Which strain along [010] under uniaxial stress gives NiPtSiGe (Pm) a uniaxial stress of 2.24 GPa, within 0.20 GPa? Calculations with PBEsol, carried out in Quantum ESPRESSO 7.5, settle this. Calculations are available only at -1.5, -0.75, +0.75 and +1.5 %.

At +0.75 %, the first calculation gives 1.05 GPa.

The value so far is too low. It is known that more stretching needs more tensile stress. The next run therefore uses +1.5 %, which gives 2.15 GPa.

This meets the target of 2.24 GPa within the tolerance. Two runs were needed in total.